We look for the strain along [111] under uniaxial stress that gives BaSrTi2O6 (Fm-3m) a volume per atom of 12.76 Å³, to within 0.01 Å³, using PET-OMat-S in UPET 0.3.1. We can run the calculations only at -0.75, 0, +0.75 and +1.5 %.

We begin with 0 %, which yields 12.70 Å³. We know that stretching a crystal usually gives it more volume. With the value too low, the next setting is +0.75 %, and it returns 12.76 Å³. The result falls within the tolerance, and the search ends.